# Longitudinal speed of sound across crystals that contain tungsten: locating a wanted value

Our target is a longitudinal speed of sound of 4.925 km/s, with a tolerance of 0.080 km/s, somewhere among 11 crystals that contain tungsten. We calculate the candidates one by one with r2SCAN in the unnamed plane-wave code. The following table gives the mean nearest-neighbour distance for each candidate, as obtained in earlier calculations.

```
candidate  structure  mean nearest-neighbour distance (Å)
TaWC            P3m1                                2.144
WP2            P-6m2                                2.261
TaVW2         P4/mmm                                2.732
WSiGe         P4/nmm                                2.590
TaWMoAs3        P3m1                                2.563
TiW2       CdI2 type                                2.721
ZnWN2       P6_3/mmc                                2.135
Ta3Ru2W       P4/mmm                                2.733
Ta2WCN2         P3m1                                2.198
Ti3W5            R32                                2.593
Ta2WN3           R32                                2.210
```

Earlier results for crystals that contain tungsten show that those with a larger mean nearest-neighbour distance mostly have a lower longitudinal speed of sound. This guides which candidate to try next.

We start with TaWC, which gives 5.774 km/s. Since the value is too high, we pick WP2, whose mean nearest-neighbour distance is larger at 2.261 Å. The calculation gives 5.804 km/s. Against the rule of thumb, WP2 takes us further from the target. Clearly other factors matter besides the mean nearest-neighbour distance, so the search continues. Since the value is too high, we pick TaWMoAs3, whose mean nearest-neighbour distance is larger at 2.563 Å. The calculation gives 5.502 km/s. The target lies below this result, so the search continues with Ta3Ru2W, which has a larger mean nearest-neighbour distance of 2.733 Å. It yields 4.967 km/s. Since this matches 4.925 km/s within the tolerance, the search ends with this crystal.